## A search among crystals that contain molybdenum for a prescribed basal-plane phonon-limited resistivity at 300 K

The target is a basal-plane phonon-limited resistivity at 300 K of 12 μΩ cm, within 2 μΩ cm, among 14 crystals that contain molybdenum. The basal-plane phonon-limited resistivity at 300 K is obtained for one candidate at a time from PBEsol calculations in the unnamed code. Values of the Drude plasma energy, known from earlier calculations, are tabulated below for all candidates.

| candidate | structure | Drude plasma energy (eV) |
|---|---|---|
| TaMo | P4/mmm | 6.9 |
| Mo2GeC | P-6m2 | 4.1 |
| Ti3Mo2 | R-3m | 4.3 |
| MoN | WC type | 7.8 |
| TaMo2CN2 | P-6m2 | 4.3 |
| TaMoN | P3m1 | 6.7 |
| Ta2Mo3 | R-3m | 6.6 |
| TaMo5 | P4/mmm | 7.5 |
| WMoC | I4_1md | 4.8 |
| TaWMoN3 | P3m1 | 5.6 |
| Al2PtMo | P4/mmm | 4.7 |
| Ru2WMo | P4/mmm | 8.7 |
| WMo2 | P-3m1 | 8.2 |
| WMoN | R3m | 4.7 |

For crystals that contain molybdenum, earlier results indicate that the basal-plane phonon-limited resistivity at 300 K is mostly lower where the Drude plasma energy is higher. The choice of the next candidate follows this.

The search begins with TaMoN, which gives 37 μΩ cm.

This is too high, so a crystal with a higher Drude plasma energy is taken next: Ru2WMo, whose Drude plasma energy is 8.7 eV. It gives 12 μΩ cm.

Having reached the target after two runs, the search ends with this crystal.